This search covers 13 crystals that contain phosphorus. We seek a mean nearest-neighbour distance of 2.3549 Å within 0.0200 Å. Each candidate is calculated in turn with MACE-MPA-0 in MACE. The mean atomic mass is known for every candidate. It is listed below.

```
candidate           mean atomic mass (u)
AlGa4As4P (Imm2)                      64
Li2Cd2PN (R3m)                        47
MgNiPCl (I-4m2)                       37
B3SbP2 (Imm2)                         36
LuNi4P2 (P4_2/mnm)                    67
Al4Ga4As5PN2 (Cm)                     51
ZnSnBiP (Pmm2)                       106
AlSbP2 (P-4m2)                        53
CuP2 (P2_1/c)                         42
WPO5 (P4/nmm)                         42
WP2 (Cmc2_1)                          82
AuPO2 (R-3m)                          65
BaCd2P2 (P-3m1)                       85
```

In earlier results for crystals that contain phosphorus, a larger mean nearest-neighbour distance mostly comes with a higher mean atomic mass. Candidates are chosen with this in mind. First, WPO5: the mean nearest-neighbour distance is 1.6327 Å. Below the target, the search moves to a higher mean atomic mass and takes BaCd2P2 (85 u). This gives 2.8108 Å. A linear estimate from the last two results points to a mean atomic mass near 68 u. The closest remaining candidate is LuNi4P2 (67 u). Its result is 2.3456 Å. This is the crystal sought. In total, three runs were made.